### Fe8W3Mo (P3m1): in-plane stress as controlled by biaxial strain in the (10-10) plane

Using SevenNet-0 in SevenNet 0.13.0, the biaxial strain in the (10-10) plane was adjusted from run to run to bring the in-plane stress of Fe8W3Mo (P3m1) to 3.5 GPa, within 0.8 GPa. The available settings are limited to -2, -1, +1 and +2 %.

Run 1 is at -1 % and gives -4.1 GPa. The current value is too low, and more stretching needs more tensile stress. The search therefore continued with +1 %, which produced 3.7 GPa.

That lies close enough to 3.5 GPa, and the search stops after two runs. An interpolation between the calculated points places exactly 3.5 GPa at about +0.95 %.